Among 10 films that contain oxygen, one with an electron affinity of 4.507 eV, within 0.200 eV, was sought. Candidates were calculated one after another with PBE+D3, using SIESTA 5.4.2. The crystal structures had been relaxed with PBE before these calculations. The band gap of each candidate, known from earlier calculations, was as follows.

| candidate | crystal structure | film | band gap (eV) |
|---|---|---|---|
| CsClO4(001) | F-43m | 4.0 Å | 5.87 |
| AlGaO3(11-20) | R3c | 7.4 Å | 2.11 |
| Ga2O3(100) | C2/m | 12.1 Å | 1.93 |
| SnO2(0001) | P3_221 | 8.5 Å | 1.78 |
| MgZnO2(11-20) | P3m1 | 6.6 Å | 2.33 |
| CaLaAlO4(100) | I4mm | 7.5 Å | 3.63 |
| NaLaSeO(11-20) | R3m | 4.0 Å | 2.90 |
| GeSnO4(110) | I4_1md | 9.4 Å | 1.37 |
| Si2SO3(001) | – | 7 Å, S at the surface | 2.95 |
| Ca2PbO4(010) | Pbam | 14.9 Å | 1.51 |

The choice of candidates followed earlier results for films that contain oxygen, in which a larger band gap mostly came with a smaller electron affinity. The calculation for Ga2O3(100), the starting candidate, gave 5.047 eV. To bring the value down, MgZnO2(11-20) was calculated next, its band gap being 2.33 eV and thus larger. The result was 3.226 eV. Taking a linear estimate through the two latest results, the target corresponded to a band gap of about 2.05 eV. AlGaO3(11-20) came nearest with 2.11 eV and gave 4.891 eV. The search stopped at this point. Its guiding rule, applied to the results obtained so far, pointed to a band gap between 2.11 eV and 2.33 eV. No untried candidate had a band gap in that interval. The nearest value found was 4.891 eV, for AlGaO3(11-20).